### Matching a required volume per atom of Al2O3 (R-3c) through the pressure

This search looked for the pressure that gave Al2O3 (R-3c) a volume per atom of 8.801 Å³, within 0.010 Å³. The volume per atom was calculated with PBE, using Quantum ESPRESSO. Because runs were possible at 0, 2, 4 and 8 GPa only, the search was restricted to this set of settings.

At 8 GPa, the first calculation gave 8.520 Å³. At this point the value was too low. From physics, pressure lowers the volume per atom. Following this, 4 GPa was run next and gave 8.655 Å³. A straight line through the last two runs reached the target at about -0.3 GPa. The nearest available setting was 0 GPa, which gave 8.803 Å³. The result was within the tolerance, and the search ended here after three runs.

The runs were recorded in the table below in the same order as they were made.

<table>
<tr><th>pressure (GPa)</th><th>volume per atom (Å³)</th></tr>
<tr><td>8</td><td>8.520</td></tr>
<tr><td>4</td><td>8.655</td></tr>
<tr><td>0</td><td>8.803</td></tr>
</table>